The target was an electron affinity of 4.93 eV, within 0.09 eV. The candidates were 9 films that contain silicon. I calculated one at a time, with HSE03 in VASP 6.6.1. I didn't relax the structures with the method used here. They had been relaxed with PBEsol beforehand. These are the band gaps from earlier calculations, one per candidate.

| candidate | crystal structure | film | band gap (eV) |
|---|---|---|---|
| SiC(10-10) | P6_3mc | 5.3 Å, H-capped | 4.0 |
| BaAlSiH(11-20) | P3m1 | 10.8 Å | 0.8 |
| ZnSiN2(11-20) | R3m | 9.2 Å | 2.1 |
| SiGe3(100) | P-4m2 | 5.9 Å, H-capped | 2.0 |
| SiGeN2O(100) | P2_1 | 19.2 Å | 4.2 |
| Si3Ge2Sn(11-20) | P3m1 | 4.0 Å, H-capped | 2.6 |
| Si3SnF(100) | – | 13 Å, H-capped, F at the surface | 1.2 |
| Si3SnCl(100) | – | 13 Å, H-capped, Cl at the surface | 1.2 |
| BeSiP2(11-20) | – | 11 Å, P at the surface | 0.6 |

Among films that contain silicon, a larger band gap mostly goes with a smaller electron affinity. That guides the choice here. Si3Ge2Sn(11-20) came first, with a result of 2.74 eV. That is too low, so I picked a crystal with a smaller band gap: BeSiP2(11-20), at 0.6 eV. It gave 4.97 eV. This one fits, so I stopped here.